# Determination of the share of Sn replaced by Si that gives Sn4Se7S (C2) a specified lattice parameter c

Calculations with PET-MAD-S 1.6 in UPET are used to find the share of Sn replaced by Si that brings the lattice parameter c of Sn4Se7S (C2) to 11.34 Å within 0.06 Å. Calculations are available only at the following settings: 0, 25, 50, 75 and 100 %.

A first calculation at 100 % yields 10.88 Å. The opening run was placed at the end of the range and returned a value below the target. This leaves candidate settings on one side only. The run at 75 % follows and yields 11.22 Å. As the last step was in the right direction but too small, the setting is advanced to 25 %. The result is 11.86 Å. Since the target is bracketed by the runs at 25 % and 75 %, an intermediate setting of 50 % is chosen. The result is 11.54 Å. The target of 11.34 Å lies between the results for the neighbouring settings 50 % and 75 %, but neither result is within the tolerance. The closest is 75 %, with 11.22 Å. A straight line between the two results reaches the target at about 66 %.